## The share of Ti replaced by V at which TiN (rock salt) reaches a target Poisson's ratio

At which share of Ti replaced by V does the Poisson's ratio of TiN (rock salt) come to 0.288, within 0.007? We determine this with SevenNet-l3i5 in SevenNet. Calculations are possible at 0, 25, 50, 75 and 100 % and at no intermediate or further settings.

We start at 75 % and obtain 0.404. The value is too high. With only one run we cannot tell the direction, so we try 100 % as well and obtain 0.441. The last step goes the wrong way, so we turn to 50 %, on the other side, and obtain 0.360. Drawing a straight line through the last two results, we expect the target at about 6 %. The nearest setting, 0 %, yields 0.292. This lies within the tolerance of the target, so the search ends.

The following table gathers all runs from this section in the order of their execution.

```
share replaced (%)  Poisson's ratio
75                            0.404
100                           0.441
50                            0.360
0                             0.292
```